The aim was to find the biaxial strain in the (0001) plane for which Si5PbC6 (P3m1) has a volume per atom of 11.676 Å³, to a tolerance of 0.030 Å³. Calculations were carried out with GFN1-xTB in tblite. Runs are available at -3.6, -2.4, -1.2 and 0 % and at no other settings.

We began at 0 %, which yielded 12.154 Å³. The next setting, −1.2 %, was selected on physical grounds: the value so far was too high, and stretching a crystal usually gives it more volume. This run gave 11.920 Å³. From a linear estimate through the last two runs, the target should be reached at roughly −2.5 %. At −2.4 %, the closest accessible setting, the value was 11.691 Å³. The result is within the tolerance, and no further runs were needed. In total the search took three runs.